Calculations with Quantum ESPRESSO 7.5, using PBE, are performed candidate by candidate in order to find which of 10 crystals that contain zirconium has a mean nearest-neighbour distance of 2.0377 Å, within 0.0300 Å.

The mean atomic mass is already known for every candidate and is listed in the following table.

| candidate | structure | mean atomic mass (u) |
|---|---|---|
| ZrTiGe2 | P4/mmm | 71.1 |
| ZrGe | Pnma | 81.9 |
| ZrSi5C6 | P3m1 | 25.3 |
| Y2MgZrO6 | P2_1/c | 38.9 |
| ZrS2O6 | Pa-3 | 27.9 |
| Y2ZrHgO6 | P2_1/c | 56.6 |
| ZrS | NiAs type | 61.6 |
| ZrHfNb2O8 | Pmm2 | 48.6 |
| ZrTaCN | R3m | 74.5 |
| ZrHfO4 | Pmmn | 55.6 |

The choice is guided by earlier results for crystals that contain zirconium, in which the mean nearest-neighbour distance is mostly larger where the mean atomic mass is higher.

First in line is ZrGe, with a calculated mean nearest-neighbour distance of 2.7125 Å. The next candidate, ZrHfNb2O8, has a lower mean atomic mass, namely 48.6 u, since the last result was too high. Its value is 2.0498 Å. As the value lies within the tolerance of the target, this crystal is the one sought, found after two runs.